Among 9 crystals that contain aluminium, one with a minimum direct gap of 1.5 eV within 0.1 eV is sought. The calculations use LDA in SIESTA, one candidate at a time.

From earlier calculations, volume per atom is already known for each candidate:

| candidate | volume per atom (Å³) |
|---|---|
| ScAl5N6 (P3m1) | 10.8 |
| ScAl3O6 (R3) | 9.0 |
| AlIn3As4 (Pmm2) | 26.2 |
| Al3Se2S (Cm) | 23.1 |
| YAl3B2N6 (Cm) | 10.3 |
| SrHfAl2O6 (P4/mmm) | 9.6 |
| AlB2N3 (Fmm2) | 9.5 |
| Sc3AlB2N6 (Cm) | 11.7 |
| Al4TeSe2S (R3m) | 24.8 |

Guiding the choice is a rule from earlier results for crystals that contain aluminium: as volume per atom rises, minimum direct gap mostly falls. For the first candidate, AlB2N3, the minimum direct gap comes out at 3.3 eV. Too high. Next is Al3Se2S, whose volume per atom of 23.1 Å³ is larger, with a result of 1.5 eV. Being within the tolerance, this crystal concludes the search.